Among 13 crystals that contain phosphorus, I look for one with a band gap of 1.552 eV, allowing 0.060 eV either way. Each candidate is calculated separately with PBE in FLEUR. For the structures themselves I relied on a prior relaxation with LDA.

The table below gives the mean atomic mass of each candidate, which is known in advance.

| candidate | structure | mean atomic mass (u) |
|---|---|---|
| AlInSbP | Pm | 73.63 |
| TaNbP2 | Imm2 | 83.95 |
| AlInBiP | Pm | 95.44 |
| Al2AsP | R3m | 39.96 |
| GaP | zinc blende | 50.35 |
| Ga5InAs3P3 | P3m1 | 65.09 |
| Ga5PbP4 | R3m | 67.97 |
| GaIn2P3 | Cm | 65.38 |
| TaP | P-62m | 105.96 |
| Mg2PbPBr3 | P4/mmm | 75.21 |
| Ga2AsP | P3m1 | 61.34 |
| Al2GaP3 | P3m1 | 36.10 |
| Ga5InP4 | R3m | 58.73 |

Among crystals that contain phosphorus, a higher mean atomic mass mostly goes with a smaller band gap, as earlier results show. This tells me which candidate to try.

1. First I calculate AlInSbP, which gives 0.241 eV.
2. To bring the value up, I go to a crystal with a lower mean atomic mass: Al2GaP3 (36.10 u). It gives 1.520 eV.

This is the crystal I was looking for, so the search ends here.